In this example we had 8 crystals of space group I-4 and wanted to find one with a refractive index of 2.2, within 0.1. We calculated the refractive index with r2SCAN in the unnamed code, one candidate at a time. The band gap of each candidate was already known from earlier calculations. We listed these values in the table below.

| candidate | band gap (eV) |
|---|---|
| Cd2SiGeP4 | 1.6 |
| In2CdTe4 | 1.4 |
| MgGa2Se4 | 2.5 |
| Zn2SiGeP4 | 1.4 |
| MgCdSi2P4 | 1.7 |
| AlAgSiSe4 | 2.3 |
| MgZnSiGeP4 | 1.6 |
| SnSiO4 | 4.0 |

We used a trend seen in earlier results for crystals of space group I-4: those with a larger band gap mostly had a lower refractive index. This guided which candidate we picked.

We started with Zn2SiGeP4. Its refractive index was 3.2.

The result was above the target. We therefore picked MgGa2Se4, with a larger band gap of 2.5 eV, and got 2.4.

The last value was too high, so we looked for a larger band gap. With 4.0 eV, SnSiO4 fit, and it gave 1.6.

The results and the rule behind the search told us that the wanted crystal should have a band gap between 2.5 eV and 4.0 eV. Since no candidate we had not yet tried lay in that range, we stopped there. Of the crystals we computed, MgGa2Se4 came closest, with a value of 2.4.